# Progress on finding a wanted minimum direct gap among crystals that contain phosphorus

We search 14 crystals that contain phosphorus for one with a minimum direct gap of 1.952 eV, within 0.060 eV, and calculate the minimum direct gap with PBE in GPAW 26.7.0 for one candidate at a time.

The following table collects the formation energy of the candidates from earlier calculations.

```
candidate     structure  formation energy (eV/atom)
Al3AsP2            Imm2                      -0.582
Cu3BiP2Cl2         Fmm2                      -0.142
Mg2Cd2P2BrCl         C2                      -0.745
K3PBr6            Fm-3m                      -1.186
Ga3InP4           P-43m                      -0.358
B3PN2              Imm2                      -0.483
Ti2AlPd2P           R3m                      -0.609
K2Pb2SbP           P3m1                      -0.289
Al2BAsP2           Imm2                      -0.357
Mn2PCl             R-3m                      -0.367
AlInP2             P3m1                      -0.414
AlIn2AsP2         I-4m2                      -0.352
Zn2PCl            P-4m2                      -0.193
Mg3P2              Ia-3                      -0.698
```

The search relies on earlier results for crystals that contain phosphorus, in which a higher formation energy mostly comes with a smaller minimum direct gap. For Mg3P2, the first candidate, we get 1.608 eV. The last value lies below the target, so the next candidate needs a lower formation energy. We choose Mg2Cd2P2BrCl (-0.745 eV/atom), which gives 1.984 eV. This crystal is the one the search looks for, so it ends here.